# A crystal with a set bulk modulus, sought among crystals of space group Im-3m

The 12 candidates are crystals of space group Im-3m, and the aim is a bulk modulus of 88 GPa within 8 GPa. Calculations use PBEsol in VASP 6.6.1, one candidate per run.

Values of mean nearest-neighbour distance from earlier calculations are given for each candidate in the table below.

```
candidate,mean nearest-neighbour distance (Å)
Sc4CuAg3,2.898
Nb7Au,2.819
ScAl3Ir4,2.632
Al4RuOs3,2.590
K4Br3Cl,3.371
Sc4Ag3Rh,2.884
Fe4Co3Ni,2.423
Al3InNi4,2.540
Rb4Br3Cl,3.493
TiAl3Ni4,2.505
Se3S,2.731
Ti4BeRu3,2.620
```

The choice was guided by earlier results for crystals of space group Im-3m: where the mean nearest-neighbour distance is larger, the bulk modulus is mostly lower.

The first candidate is Fe4Co3Ni, with a bulk modulus of 220 GPa. The value lies above the target. A larger mean nearest-neighbour distance is therefore sought, and Sc4CuAg3, at 2.898 Å, gives 93 GPa. This crystal meets the target. The search was completed in two runs.